Candidates are 10 crystals that contain lithium. Want band gap at 2.6 eV, within 0.1 eV. LDA in GPAW, one at a time. Mean atomic mass for all candidates, known beforehand:

| candidate | mean atomic mass (u) |
|---|---|
| LiAl2Pt (Heusler) | 64.0 |
| LiSbO2 (P4mm) | 40.2 |
| Li3Sb (Fm-3m) | 35.6 |
| Li2TeO3 (Cc) | 31.6 |
| LiAlSe2 (R-3m) | 48.0 |
| Li2GaInTe4 (I-4) | 88.6 |
| Li3NbO4 (I-43m) | 22.2 |
| LiCdAs (half-Heusler) | 64.8 |
| LiIn2Pd (Heusler) | 85.8 |
| LiAg3 (Fmmm) | 82.6 |

We pick using a trend seen before in crystals that contain lithium. Those with a higher mean atomic mass mostly have a smaller band gap. The trend is not assumed beyond crystals that contain lithium. Run 1 is LiSbO2. Its band gap comes out at 1.3 eV. This is below the target, so a crystal with a lower mean atomic mass is next: Li3NbO4, with 22.2 u. It gives 4.1 eV. From the last two results, a straight line points to a mean atomic mass of about 31.8 u. Ran Li2TeO3 (31.6 u): 2.7 eV. This is the one. We stop here.